We look among 13 crystals that contain titanium for one with a maximum instantaneous d-shell moment of 2.3 μB, to within 0.1 μB. Each candidate is calculated separately with PBEsol+DMFT in w2dynamics. Structural relaxation was done separately, with r2SCAN, ahead of the calculations reported here. DMFT describes the paramagnet at 600 K.

From earlier calculations, the maximum lasting d-shell moment of each candidate is already known:

```json
[
  {"candidate": "Ti3CrN4", "structure": "Pm-3m", "max. lasting moment of a d shell (μB)": 2.3},
  {"candidate": "TiZnCu2Se2S2", "structure": "C2", "max. lasting moment of a d shell (μB)": 0.0},
  {"candidate": "TiTa3Si2", "structure": "Fmm2", "max. lasting moment of a d shell (μB)": 0.1},
  {"candidate": "HfTiBr6", "structure": "Fm-3m", "max. lasting moment of a d shell (μB)": 1.9},
  {"candidate": "HfTi2WSi4", "structure": "Pmm2", "max. lasting moment of a d shell (μB)": 0.2},
  {"candidate": "TiAlN2", "structure": "R-3m", "max. lasting moment of a d shell (μB)": 0.1},
  {"candidate": "TiSnH6", "structure": "Fm-3m", "max. lasting moment of a d shell (μB)": 2.1},
  {"candidate": "Zr3Hf4TiO4", "structure": "Cm", "max. lasting moment of a d shell (μB)": 0.1},
  {"candidate": "TiMo3CN3", "structure": "P3m1", "max. lasting moment of a d shell (μB)": 0.2},
  {"candidate": "TiGa5Cu2", "structure": "I4/mmm", "max. lasting moment of a d shell (μB)": 0.1},
  {"candidate": "Ti2MnCoSb2", "structure": "R3m", "max. lasting moment of a d shell (μB)": 2.1},
  {"candidate": "Ti2Ta2VN5", "structure": "P-6m2", "max. lasting moment of a d shell (μB)": 0.2},
  {"candidate": "Ti4O", "structure": "Pm-3m", "max. lasting moment of a d shell (μB)": 0.2}
]
```

We rely on a trend seen earlier for crystals that contain titanium: where the maximum lasting d-shell moment is larger, the maximum instantaneous d-shell moment is mostly larger as well. This helps decide which candidate comes next.

We start with TiMo3CN3. It gives 1.7 μB.

To bring the value up toward the target, we try a larger maximum lasting d-shell moment. HfTiBr6, at 1.9 μB, gives 2.1 μB.

The result falls short, so we pick Ti3CrN4, with a larger maximum lasting d-shell moment of 2.3 μB. Its result is 2.8 μB.

Since the value is too high, the next choice is TiSnH6, whose maximum lasting d-shell moment of 2.1 μB is smaller. It yields 2.3 μB.

This crystal falls within the tolerance of the target, so the search ends with it.